**Finding a suitable linear thermal expansion coefficient at 300 K among crystals of space group Pm-3m that contain phosphorus**

Using PBEsol in VASP 6.6.1, we calculate the linear thermal expansion coefficient at 300 K of 12 crystals of space group Pm-3m that contain phosphorus one at a time until one reaches 14.2 ×10⁻⁶/K, within 0.1 ×10⁻⁶/K.

As a starting point, the following table gives the formation energy of each candidate, taken from earlier calculations.

```
candidate  formation energy (eV/atom)
Sc4SbP3                         -1.30
La4AsP3                         -1.55
Zr4PN3                          -1.51
La4As3P                         -1.54
La4P3Te                         -1.54
Sc4Sb3P                         -1.03
La4PS3                          -2.11
La4PTe3                         -1.55
Y4SbP3                          -1.47
La4PSe3                         -1.95
Y4As3P                          -1.60
Y4AsP3                          -1.65
```

Earlier results for crystals of space group Pm-3m that contain phosphorus show that those with a higher formation energy mostly have a larger linear thermal expansion coefficient at 300 K. This trend guides the choice among the candidates. We begin with La4PSe3, for which the calculation gives 10.0 ×10⁻⁶/K. That falls short of the target, which points to a higher formation energy. The next candidate is Sc4SbP3 (-1.30 eV/atom), and it yields 10.7 ×10⁻⁶/K. This is too low, so a crystal with a higher formation energy is chosen next: Sc4Sb3P, with a formation energy of -1.03 eV/atom. It gives 14.2 ×10⁻⁶/K. This meets the target: Sc4Sb3P has a value of 14.2 ×10⁻⁶/K, and the search is complete after three runs.